**A target density of states near the Fermi level among crystals that contain tungsten**

The task is to find, among 11 crystals that contain tungsten, one with a density of states near the Fermi level of 0.34 states/eV per atom, give or take 0.03 states/eV per atom. Each candidate is calculated in turn with LDA in FLEUR. Before these calculations, the structures had already been relaxed with r2SCAN.

For every candidate, the mean atomic mass is already known:

```
candidate,mean atomic mass (u)
PtW3 (Pm-3n),186.65
Nb3Ga2W3 (R32),121.21
TaVWN3 (Amm2),76.29
Au7W (Fm-3m),195.33
IrRu5WMo (Amm2),122.17
PtWMo2 (Amm2),142.71
Ti3Ru2W (P4/mmm),88.26
WSiC2 (P6_3mc),58.99
NbWC (P4/nmm),96.25
WSe3 (ReO3 type),105.19
CdWN2 (P6_3/mmc),81.07
```

Past calculations on crystals that contain tungsten point to a trend. A higher mean atomic mass mostly comes with a higher density of states near the Fermi level. This guides the choice of candidates.

First up is IrRu5WMo, with a result of 0.86 states/eV per atom. This is above the target. A candidate with a lower mean atomic mass should help, and WSiC2 has one, at 58.99 u. Its result is 0.36 states/eV per atom. That makes this crystal the answer. It took two runs to find it.